**Adjusting share of Mo replaced by Au to reach a target mean nearest-neighbour distance in Mo (bcc)**

Goal: find the share of Mo replaced by Au at which the mean nearest-neighbour distance of Mo (bcc) equals 2.7418 Å to within 0.0050 Å. Method: PBE calculations in SIESTA 5.4.2. Only the following settings can be used in a run: 0, 25, 50 and 75 %.

We start at 25 %. The result is 2.7734 Å.

The value is above the target. With only one run we cannot tell which way to move, so we try 0 %. The result is 2.7415 Å.

This meets the target: at 0 %, the result is 2.7415 Å.